Among 12 crystals that contain vanadium, the one with a density of states near the Fermi level of 0.82 states/eV per atom, within 0.04 states/eV per atom, is sought. Candidates are calculated one after another with PBEsol, using Elk. The structures used here had been relaxed previously with a separate method, PBE. For each candidate, the mean atomic mass is known in advance. The values are:

| candidate | structure | mean atomic mass (u) |
|---|---|---|
| VRuSi2 | P4/mmm | 52 |
| V3Ge | Pm-3n | 56 |
| TiVW | Imma | 94 |
| ScVC2 | R-3m | 30 |
| TaVC2 | R-3m | 64 |
| ZrVN2 | P-6m2 | 43 |
| TiVC2 | R-3m | 31 |
| ZrVW | Imma | 109 |
| HfVW | Imma | 138 |
| ZrVSi | P4/nmm | 57 |
| NbVC2 | R-3m | 42 |
| Ti2V2Si3Ge | Pm | 44 |

Previous results for crystals that contain vanadium show mean atomic mass and density of states near the Fermi level rising together in most cases, those with a higher mean atomic mass having a higher density of states near the Fermi level. This was used to direct the search.

The search begins with Ti2V2Si3Ge, which gives 0.72 states/eV per atom.

The result lies below the target, so VRuSi2, whose mean atomic mass is higher at 52 u, is calculated next. It yields 0.83 states/eV per atom.

As the result lies within the tolerance, the search ended with this crystal.